Which of 14 films that contain manganese has a net spin moment per atom of 1.48 μB, to within 0.04 μB? Calculations with LDA in CP2K 2026.2, one candidate at a time, answer this. The geometries used here come from an earlier relaxation with PBEsol.

Earlier calculations provide the density of states near the Fermi level for every candidate, shown here.

| candidate | crystal structure | film | DOS within 0.2 eV of the Fermi level (states/eV per atom) |
|---|---|---|---|
| MnNi2Sn(110) | Heusler | 6.3 Å | 0.6 |
| Mn2CdSi(110) | P4/mmm | 7.7 Å | 0.7 |
| MnGa(110) | P4/mmm | 15.1 Å | 0.6 |
| Mn2CuSn(100) | Ama2 | 8.6 Å | 0.8 |
| MnAl2Cu(110) | P4/mmm | 5.9 Å | 0.5 |
| MnNi2Ge(110) | Heusler | 8.1 Å | 0.6 |
| MnFe2Ni3(001) | P2/m | 6.1 Å | 1.1 |
| MnB(001) | Pnma | 6.1 Å | 0.7 |
| MgMnGe(100) | P4/nmm | 5.7 Å | 0.7 |
| MnFeGe2(100) | P2_1 | 4.6 Å | 0.7 |
| MnGaNi2(100) | I4/mmm | 5.6 Å | 0.7 |
| Mn2ZnS3(001) | Immm | 21.4 Å | 0.5 |
| Mn2Fe3(100) | C2/m | 5.7 Å | 1.4 |
| Mn2ZnAl(110) | P4/mmm | 7.7 Å | 0.9 |

In earlier work on films that contain manganese, the net spin moment per atom has generally been larger where the density of states near the Fermi level is higher, so we pick candidates with that in mind.

1. For Mn2Fe3(100), the first candidate, the calculated net spin moment per atom is 2.35 μB.
2. The result is too high. Choosing a lower density of states near the Fermi level, we take Mn2ZnAl(110), whose density of states near the Fermi level is 0.9 states/eV per atom, and get 1.45 μB.

That matches the target of 1.48 μB, and the search stops after two runs.